Mean nearest-neighbour distance of C (R-3m) as a function of biaxial strain in the (0001) plane

Sought: the biaxial strain in the (0001) plane that gives C (R-3m) a mean nearest-neighbour distance of 1.442 Å, within 0.003 Å. All runs were made with LDA in SIESTA. No settings other than -2, -1, 0, +1 and +2 % were considered in the calculations.

The search is started at 0 %, where 1.428 Å is obtained. The next run used +2 %, which gave 1.457 Å. This setting was chosen on the side indicated by physics, since stretching a crystal usually moves its atoms apart and the preceding value was too low. The last two runs, joined by a straight line, place the target at about +1.0 %. At +1 %, the nearest setting available, 1.442 Å is obtained. This value lies within the tolerance, so the search was concluded after three runs.

The runs are summarized in the following table in the order in which they were made.

| strain (%) | mean nearest-neighbour distance (Å) |
|---|---|
| 0 | 1.428 |
| 2 | 1.457 |
| 1 | 1.442 |